Which of 15 crystals that contain silver has a maximum zone-centre phonon frequency without LO shift of 238.2 cm⁻¹, within 10.0 cm⁻¹? We answer this by calculating the maximum zone-centre phonon frequency without LO shift of one candidate after another with PET-OMat-S in UPET.

Below, each candidate is listed with its known mean atomic mass.

| candidate | mean atomic mass (u) |
|---|---|
| TaAlAgRu (I-4m2) | 104 |
| CuAg3Pd2Sn2 (Pm) | 105 |
| AgInTe2 (R3m) | 119 |
| GaCuAg (P3m1) | 80 |
| AgSn2Bi2Sb (P-6m2) | 148 |
| K2CoAgF6 (Fm-3m) | 36 |
| CoCu4Ag (Cm) | 70 |
| Cu2Ag (cubic Laves) | 78 |
| CoAgSi2 (Pmn2_1) | 56 |
| CuAgSn2 (P-6m2) | 102 |
| AgS (zinc blende) | 70 |
| FeAg3 (Pmm2) | 95 |
| In6CoCu2Ag3 (P2/m) | 100 |
| MgAg2SiS4 (Pmn2_1) | 50 |
| NiAg2Sn (Pm) | 98 |

Among crystals that contain silver, a higher mean atomic mass mostly goes with a lower maximum zone-centre phonon frequency without LO shift, according to earlier results. The search uses this trend. FeAg3 is calculated first and gives a maximum zone-centre phonon frequency without LO shift of 181.2 cm⁻¹. Being below the target, the result calls for a lower mean atomic mass. The next candidate, GaCuAg at 80 u, gives 191.1 cm⁻¹. Since the result falls short of the target, the next candidate has a lower mean atomic mass. This is CoCu4Ag (70 u), which gives 238.3 cm⁻¹. This matches the target of 238.2 cm⁻¹, so the search ends with this crystal.